The task is to find the strain along [111] under uniaxial stress at which Be2C (antifluorite) has a Young's modulus of 499.40 GPa. A deviation of 1.00 GPa is allowed. Each run uses PBEsol in Quantum ESPRESSO. Settings in between cannot be run. The allowed settings are -0.8, 0, +0.8 and +1.6 %.

The first run is at +0.8 %. It gives 508.33 GPa. Too high so far. A single run cannot show the direction. We therefore try +1.6 %, which gives 499.46 GPa. This result matches 499.40 GPa within the tolerance. So the search is complete.